Question: at which strain along [0001] under uniaxial stress does the density of Ti2Ta3Nb3C4 (P3m1) reach 9.78 g/cm³, within 0.01 g/cm³? Calculations with r2SCAN in VASP answer it. Only the settings -1.5, -1, -0.5 and 0 % are available for runs.

Starting at 0 %, the result is 9.72 g/cm³.

The result so far is too low. As stretching a crystal usually lowers its density, the search moves to -1 %, which yields 9.78 g/cm³. The result is close enough to 9.78 g/cm³, and the search is complete after two runs.